# Finding a crystal with a given transverse speed of sound among crystals that contain oxygen

The goal is a transverse speed of sound of 3.77 km/s, within 0.06 km/s, among 11 crystals that contain oxygen. Each candidate is calculated in turn, using SevenNet-0 in SevenNet 0.13.0.

Below, each candidate is listed with its volume per atom from earlier calculations.

```
candidate   structure  volume per atom (Å³)
SnO2         P4_2/mnm                  12.6
AlInCu2O4        R-3m                  12.2
Zr2SiGeO8       I-4m2                  11.8
CaRuO3           Cmcm                  11.5
HfTiO            P2/c                  13.6
GdSiO            R-3m                  17.6
YTaO4          I4_1md                  13.6
Ca4BiSbO         Cmcm                  26.6
SiO2           P6_222                  14.0
LuAlGaInO6         Cm                  12.0
Sr3ZrOsO7        I4mm                  14.7
```

Guiding the search is a trend seen earlier in crystals that contain oxygen, whose members with a larger volume per atom mostly show a lower transverse speed of sound.

1. For Zr2SiGeO8, the first candidate, the result is 4.10 km/s.
2. Too high. Moving to a larger volume per atom, we try SiO2 (14.0 Å³) and get 3.75 km/s.

Here the search ends, since this is the crystal that was looked for.